**A target density among crystals that contain niobium**

Which of 11 crystals that contain niobium has a density of 5.60 g/cm³? A deviation of up to 0.20 g/cm³ is accepted. The density is computed with LDA in GPAW 26.7.0, for one crystal after another.

For all candidates, the mean atomic mass is known in advance. It is listed in the following table.

| candidate | mean atomic mass (u) |
|---|---|
| Nb3Pb (Pm-3n) | 121.5 |
| NbV3C4 (Pm-3m) | 36.7 |
| TiNbCu4 (F-43m) | 65.8 |
| NbCo (CsCl type) | 75.9 |
| TaNbP2 (P3m1) | 84.0 |
| NbRuAs (half-Heusler) | 89.6 |
| NbReS4 (P-6m2) | 67.9 |
| TaNb2P3 (P-6m2) | 76.6 |
| Nb2VMoSi8 (P4/mmm) | 46.4 |
| TaNbC2 (R-3m) | 74.5 |
| KNbS3 (Amm2) | 45.6 |

For crystals that contain niobium, earlier results show a trend. Where the mean atomic mass is higher, the density is mostly higher. The choice of candidates follows this trend.

The search starts with TaNb2P3. The result is 8.32 g/cm³.

This result is too high. The next candidate therefore has a lower mean atomic mass. It is Nb2VMoSi8, with a mean atomic mass of 46.4 u. Its result is 5.72 g/cm³.

The sought crystal has been found. No further candidates are checked.